**Finding the right strain along [11-20] under uniaxial stress for a chosen mean nearest-neighbour distance in SiC (P3m1)**

The goal is a mean nearest-neighbour distance of 1.8776 Å for SiC (P3m1), give or take 0.0020 Å. The question is what strain along [11-20] under uniaxial stress gets there. We use HSE06 calculations in the unnamed plane-wave code to find out. Runs were possible at a fixed set of settings only. These were -3, -1.5, 0, +1.5 and +3 %.

At 0 %, the calculation gives 1.8817 Å. It is known that stretching a crystal usually moves its atoms apart. With the value too high, the search turns to −1.5 %. The result there is 1.8700 Å. No setting hits the target. −1.5 % and 0 % sit next to each other, and their results bracket 1.8776 Å. Both miss by more than the tolerance allows. 0 % comes closest, at 1.8817 Å. Drawing a straight line between them puts the target near −0.5 %.